We look for a crystal among 14 crystals of space group P4/mmm that contain oxygen with a formation energy of -3.3691 eV/atom. A deviation of up to 0.0600 eV/atom is accepted. Each candidate is calculated separately with the unnamed plane-wave code at the r2SCAN+D3(BJ)-ATM level.

For each candidate, the volume per atom is known from earlier calculations. The table lists these values.

```
candidate	volume per atom (Å³)
LaYAl2O6	10.356
HfTiO4	9.970
SrCdO2	14.934
BaSrO2	19.204
Ba2NbBiO6	15.693
SrCuO2	13.024
SrLiO2	13.084
SrAgO2	14.659
Ba2AlSbO6	12.754
SrMgO2	13.834
KLaHf2O6	13.764
K3Ta2NbO9	12.661
LaAl2BiO6	10.664
Ba2TaAlO6	12.781
```

Among crystals of space group P4/mmm that contain oxygen, a larger volume per atom mostly goes with a higher formation energy. This comes from earlier results. It helps us pick the next candidate. We start with SrCdO2. The result is -2.1082 eV/atom. Since the value is too high, we look for a smaller volume per atom. HfTiO4 has 9.970 Å³. It gives -3.3789 eV/atom. This is the crystal the search was after. It took two runs to find it.